**How to set the pressure so that NbB2 (P6/mmm) reaches a chosen mean nearest-neighbour distance**

The question is at which pressure the mean nearest-neighbour distance of NbB2 (P6/mmm) reaches 2.001 Å, within 0.001 Å. I answered it with PBEsol calculations in VASP. For this one, runs can be done at 0, 2, 4, 6 and 8 GPa and nowhere in between.

At 4 GPa the result is 1.992 Å. At this point the result is too low. The physics helps here: pressure usually brings the atoms closer together. So 2 GPa is the sensible next step, and it returns 1.996 Å. Fitting a straight line to the last two runs suggests −0.5 GPa. The closest setting on offer is 0 GPa, and the result is 2.001 Å. That meets the target within the tolerance, and the search ends here.